A crystal is sought among 8 crystals that contain selenium whose maximum atomic spin moment lies within 0.06 μB of 1.54 μB. The candidates are calculated in turn with r2SCAN, run in VASP 6.6.1. All calculations used structures previously relaxed with rVV10.

For each candidate, the table lists the density of states near the Fermi level obtained in earlier calculations.

```
candidate	structure	DOS within 0.2 eV of the Fermi level (states/eV per atom)
NbFeTe2Se2	P-6m2	0.64
NbFeSe2S2	P-6m2	0.62
ReWTe2Se2	P3m1	0.31
CrSe2	P-3m1	0.50
VSe2	P-3m1	0.49
VPtSe2S2	C2/m	0.41
Zr2MoSe6	C2/m	0.36
MoSn2Se6	C2/m	0.35
```

Among crystals that contain selenium, earlier results show a common trend: the higher the density of states near the Fermi level, the larger the maximum atomic spin moment, in most cases. This trend directs the search. The search begins with NbFeTe2Se2, and the result is 3.00 μB. The value is too high. Moving to a lower density of states near the Fermi level, we calculate VPtSe2S2, whose density of states near the Fermi level is 0.41 states/eV per atom, and obtain 1.48 μB. Its result lies within the tolerance, so this is the crystal that was looked for.